Among 11 crystals that contain beryllium, we seek one whose transverse speed of sound equals 3.182 km/s within 0.060 km/s, evaluating the candidates one after another with SevenNet-l3i5 in SevenNet. Values of the volume per atom from earlier calculations are available for all candidates and appear in the table that follows.

\begin{tabular}{lrr}
\hline
candidate & structure & volume per atom (Å³) \\
\hline
KBe2BH2O3 & R32 & 12.294 \\
ZnBeS2 & I-42d & 17.074 \\
LaScBe2O5 & Cc & 11.414 \\
KBe2BCl2O3 & R32 & 16.879 \\
MgBeSi2As4 & I-4 & 21.645 \\
Be3CdTe4 & P-43m & 26.227 \\
La2YScBe4O10 & P1 & 11.050 \\
MnBe3Se4 & P-43m & 19.672 \\
BeSe & zinc blende & 17.405 \\
MnBeSe2 & P-4m2 & 21.708 \\
Zn2Be2TeSe3 & Pmm2 & 21.947 \\
\hline
\end{tabular}

Among crystals that contain beryllium, a larger volume per atom has mostly gone with a lower transverse speed of sound in earlier results, which helped direct the search.

The first calculation, for KBe2BH2O3, yields 4.498 km/s. The value exceeds the target, so the next candidate has a larger volume per atom. This is MgBeSi2As4, with 21.645 Å³, and it gives 2.571 km/s. From the last two results, a linear estimate suggests a volume per atom of about 18.680 Å³. Among the remaining crystals, MnBe3Se4 (19.672 Å³) lies nearest and gives 2.775 km/s. A linear estimate from the last two results places the target near a volume per atom of 15.736 Å³, so we take KBe2BCl2O3, the closest remaining candidate at 16.879 Å³, which yields 3.836 km/s. The straight line through the last two points reaches the target at a volume per atom near 18.601 Å³, and BeSe, whose volume per atom of 17.405 Å³ is closest among those left, yields 3.179 km/s. The search thus ends with this crystal as the one that was sought.